## Which biaxial strain in the (0001) plane gives MgZnSe2 (P3m1) the volume per atom we want

This search looks for the biaxial strain in the (0001) plane that gives MgZnSe2 (P3m1) a volume per atom of 23.736 Å³, within 0.020 Å³. All runs use PBEsol in Quantum ESPRESSO 7.5. Runs can only be done at the following settings: -1.5, -1, -0.5 and 0 %.

The first result, at 0 %, is 24.184 Å³. Running -0.5 % next gives 24.035 Å³. The choice of side comes from the fact that stretching a crystal usually gives it more volume, and the value before it was too high.

The last two runs, joined by a straight line, point to about -1.50 %. So we take -1.5 %, the closest available setting, which gives 23.734 Å³. That lands within the tolerance, so we are done after three runs.